The task is to find the biaxial strain in the (100) plane at which MnFeNi5Pd (P4/mmm) has a strain normal to the plane of 1.387 %, to within 0.200 %. The calculations use MACE-MPA-0 in MACE. Calculations are available only at the following settings: -1.6, -0.8, +0.8 and +1.6 %.

The search starts at +1.6 %, and the value there is −1.691 %. The value so far is too low. Since a crystal that is stretched in a plane usually gets thinner across it, the next setting to try is −0.8 %, which gives 0.859 %. A linear estimate from the last two results puts the target near −1.30 %. We run the closest available setting, −1.6 %, and obtain 1.728 %. Between −1.6 % and −0.8 %, two adjacent settings, the computed value passes 1.387 %, but neither result is within the tolerance. −1.6 % is the closer one, with 1.728 %. Interpolating linearly, the target would be reached at about −1.29 %.